Films that contain zinc: search for a set electron affinity

Among 11 films that contain zinc, a crystal with an electron affinity of 3.34 eV, within 0.04 eV, was sought. Candidates were calculated one after another with PBE+D3(BJ) in SIESTA. Structural relaxation had been carried out earlier with a different method, PBE. Before the search, the band gap of each candidate was known from earlier calculations. The values were these.

| candidate | crystal structure | film | band gap (eV) |
|---|---|---|---|
| Mg2ZnTe2S(11-20) | P3m1 | 8.7 Å | 2.12 |
| ZnCdTe2(11-20) | P3m1 | 4.5 Å | 2.73 |
| Mg3ZnO4(110) | P4/mmm | 10.7 Å | 2.58 |
| ZnCd2Se3(100) | I-4m2 | 4.3 Å | 2.21 |
| Zn4CdTeS4(11-20) | R3m | 4.0 Å | 2.91 |
| Zn2SeS(11-20) | P3m1 | 7.9 Å | 2.63 |
| ZnSiN2(100) | Pna2_1 | 13.2 Å | 2.09 |
| MgZnO2(100) | Pmn2_1 | 6.6 Å | 2.32 |
| Zn3CdS4(11-20) | P3m1 | 3.9 Å | 3.08 |
| ZnS(11-20) | R3m | 3.8 Å | 3.54 |
| ZnCd2Te3(100) | I-4m2 | 4.6 Å | 2.23 |

Among films that contain zinc, a larger band gap had mostly gone with a smaller electron affinity in earlier results, and the candidates were chosen accordingly. Calculation began with ZnCdTe2(11-20), whose electron affinity came out at 2.82 eV. The result fell short of the target, and ZnCd2Se3(100), whose band gap was 2.21 eV, was chosen for its smaller band gap. It gave 3.56 eV. A straight line through the last two results put the target at a band gap of about 2.36 eV. Of the remaining candidates, MgZnO2(100) (2.32 eV) came nearest and gave 3.34 eV. The result matched the target of 3.34 eV within the tolerance, so this crystal was the one sought.